For SiSn (C2/c), I need the biaxial strain in the (001) plane that brings the in-plane stress to 0.42 GPa, within 0.10 GPa. The runs use PBE in VASP. Only -1, -0.5, +0.5 and +1 % can be computed, so I stay with those.

The first run, at -0.5 %, gives -0.50 GPa. The value so far is too low. Since more stretching needs more tensile stress, I moved to +0.5 %, which gave 0.48 GPa. This result is within the tolerance, so no further runs are needed.